### Searching films that contain tungsten for a crystal with a wanted surface energy

We search 11 films that contain tungsten for one with a surface energy of 1.26 J/m² (to within 0.09 J/m²), calculating candidates one by one with PBEsol in VASP.

We start from the mean nearest-neighbour distance of the candidates, as found in earlier calculations.

```json
[
  {"candidate": "RuWO4(010)", "crystal structure": "Cmmm", "film": "10.3 Å", "mean nearest-neighbour distance (Å)": 1.943},
  {"candidate": "WMoN2(11-20)", "crystal structure": "P3m1", "film": "7.3 Å", "mean nearest-neighbour distance (Å)": 1.978},
  {"candidate": "W5Mo(010)", "crystal structure": "Cmmm", "film": "6.7 Å", "mean nearest-neighbour distance (Å)": 2.673},
  {"candidate": "TaWMo(010)", "crystal structure": "Fmm2", "film": "9.1 Å", "mean nearest-neighbour distance (Å)": 2.709},
  {"candidate": "Ag2W3(010)", "crystal structure": "Fmmm", "film": "4.4 Å", "mean nearest-neighbour distance (Å)": 2.624},
  {"candidate": "MnWO4(001)", "crystal structure": "P2/c", "film": "7.5 Å", "mean nearest-neighbour distance (Å)": 1.861},
  {"candidate": "WSiC2(11-20)", "crystal structure": "R3m", "film": "6.2 Å", "mean nearest-neighbour distance (Å)": 1.877},
  {"candidate": "WSiGe(110)", "crystal structure": "P4/mmm", "film": "9.2 Å", "mean nearest-neighbour distance (Å)": 2.549},
  {"candidate": "WAs(110)", "crystal structure": "I4_1md", "film": "3.5 Å", "mean nearest-neighbour distance (Å)": 2.486},
  {"candidate": "IrWO4(001)", "crystal structure": "P2_1/c", "film": "10.4 Å", "mean nearest-neighbour distance (Å)": 1.895},
  {"candidate": "TaW3(110)", "crystal structure": "Fm-3m", "film": "9.0 Å", "mean nearest-neighbour distance (Å)": 2.685}
]
```

In earlier results for films that contain tungsten, candidates with a larger mean nearest-neighbour distance were mostly those with a higher surface energy. This informs which one we try next.

Starting with WMoN2(11-20), we obtain a surface energy of 1.59 J/m².

To bring the value down, the search moves to a smaller mean nearest-neighbour distance and takes MnWO4(001) (1.861 Å), which gives 1.21 J/m².

This crystal is the one we were looking for, and the search ends here after two runs.